Which of 8 crystals with the antifluorite structure has a band gap of 0.318 eV, within 0.030 eV? We calculate the band gap one candidate at a time with r2SCAN+D3(BJ) in GPAW. All structures come from a prior relaxation with r2SCAN.

The table lists the mean atomic mass of each candidate, which is already known.

```
candidate  mean atomic mass (u)
Mg2Sn                        56
Rb2S                         68
Ca2Si                        36
Al2Pb                        87
Ag2Se                        98
Mg2Si                        26
Mg2Pb                        85
Mg2Ge                        40
```

Among crystals with the antifluorite structure, a higher mean atomic mass mostly goes with a smaller band gap, according to earlier results. This guides which candidate we try. Our first calculation, for Rb2S, yields 2.358 eV. Since the value is too high, we try Ag2Se, which has a higher mean atomic mass (98 u). It gives 0.000 eV. A straight line through the last two results puts the target at a mean atomic mass of about 94 u. Of the crystals left, Al2Pb comes nearest, with 87 u. It gives 0.000 eV. The result is too low. Next comes Mg2Pb, whose mean atomic mass is lower at 85 u, and it yields 0.298 eV. The search therefore ends with this crystal as the one we are looking for.